Which of 11 crystals of two elements has a density of 3.05 g/cm³, within 0.40 g/cm³? We calculate the density one candidate at a time with PBE in VASP. Already known for all candidates is the mean atomic mass, shown below.

<table>
<tr><th>candidate</th><th>structure</th><th>mean atomic mass (u)</th></tr>
<tr><td>AgC2</td><td>fluorite</td><td>44</td></tr>
<tr><td>Ta2Cr</td><td>cubic Laves</td><td>138</td></tr>
<tr><td>Mo2F3</td><td>P1</td><td>50</td></tr>
<tr><td>Si3Sn4</td><td>R32</td><td>80</td></tr>
<tr><td>Ru3P</td><td>Cu3Au type</td><td>84</td></tr>
<tr><td>Os3N</td><td>P6_3/mmc</td><td>146</td></tr>
<tr><td>K3H</td><td>P6_3/mmc</td><td>30</td></tr>
<tr><td>PdGe4</td><td>P6/mmm</td><td>79</td></tr>
<tr><td>Pt2S</td><td>antifluorite</td><td>141</td></tr>
<tr><td>BeTe2</td><td>Ibam</td><td>88</td></tr>
<tr><td>GeN</td><td>C222_1</td><td>43</td></tr>
</table>

Earlier results for crystals of two elements show that a higher mean atomic mass mostly goes with a higher density, which guides the choice. The calculation begins with Ta2Cr and yields 12.28 g/cm³. Too high. A lower mean atomic mass is needed, so Mo2F3 (mean atomic mass 50 u) is calculated, giving 5.51 g/cm³. This is too high, so a crystal with a lower mean atomic mass follows: K3H (30 u), giving 1.01 g/cm³. Linear estimation suggests a mean atomic mass of about 39 u. Among those left, GeN (43 u) is closest, with a result of 5.12 g/cm³. No untried candidate has a mean atomic mass between 30 u and 43 u, the interval implied by the results so far and by the rule guiding the search. The search therefore ends without a match. The closest result is 1.01 g/cm³, for K3H.